The target was a mean nearest-neighbour distance of 2.372 Å for Si2Ge3 (R-3m), with a tolerance of 0.002 Å, and the setting to find was the biaxial strain in the (0001) plane. All runs used Tersoff in LAMMPS. Runs were possible at -2.4, -1.2, 0, +1.2 and +2.4 % and at no other settings.

The first run, at +1.2 %, gave 2.412 Å. Since stretching a crystal usually moves its atoms apart and the current value was too high, the next run went to 0 %. That run gave 2.402 Å.

A straight line through the last two runs reached the target at about −3.6 %. The nearest available setting was −2.4 %, which gave 2.373 Å. That met the target: at −2.4 % the value was 2.373 Å, against 2.372 Å, after three runs in total.

Here are all the runs described above, in the order I ran them:

\begin{tabular}{lr}
\hline
strain (\%) & mean nearest-neighbour distance (Å) \\
\hline
1.2 & 2.412 \\
0 & 2.402 \\
-2.4 & 2.373 \\
\hline
\end{tabular}